**ZrTiO4 (Pmma): setting the lattice parameter b by share of Ti replaced by Sn**

For ZrTiO4 (Pmma), the question is which share of Ti replaced by Sn gives a lattice parameter b of 3.1675 Å, to within 0.0050 Å. It is answered with HSE06 calculations in the unnamed plane-wave code. Runs can be performed only at 0, 25, 50, 75 and 100 %.

The first run, at 0 %, gives 3.1133 Å. An extreme setting was tried first and gave too low a value. The remaining options all lie on one side, so 50 % comes next: 3.1643 Å. That meets the target of 3.1675 Å within the tolerance, and the search stops after two runs.